# Finding the biaxial strain in the (0001) plane that gives FeNi3 (R-3m) a target density

Using VASP 6.6.1 at the PBEsol level, we searched for the biaxial strain in the (0001) plane giving FeNi3 (R-3m) a density of 8.95 g/cm³, within 0.03 g/cm³. Calculations can only be run at the following settings: -1.5, 0, +1.5 and +3 %.

At 0 % the result is 9.13 g/cm³.

At this stage the value is too high. Given that stretching a crystal usually lowers its density, the next setting is +3 %, at 8.75 g/cm³.

Drawing a straight line through the last two results suggests about +1.4 %. The nearest setting we can use is +1.5 %, giving 8.93 g/cm³.

Close enough to 8.95 g/cm³, so the search is complete.